### Finding the biaxial strain in the (010) plane that gives Si3GeO8 (C2/m) a chosen minimum direct gap

The question here is at which biaxial strain in the (010) plane the minimum direct gap of Si3GeO8 (C2/m) reaches 6.18 eV, within 0.02 eV. We answer it with HSE06@PBE calculations in GPAW. One thing to keep in mind is that the structures were relaxed with r2SCAN before these calculations were done. Keep in mind that runs are possible only at -1, 0, +1 and +2 %, and at no other setting.

Starting at +2 %, we get 5.82 eV. Since the first run sat at one end of the range and its value was already too low, there is only one direction left to go. So we move to 0 %, which gives 6.06 eV. Putting a straight line through the last two results puts the target at roughly −1.0 %. The closest setting is −1 %, and there we get 6.19 eV. That falls within the tolerance, so we are done.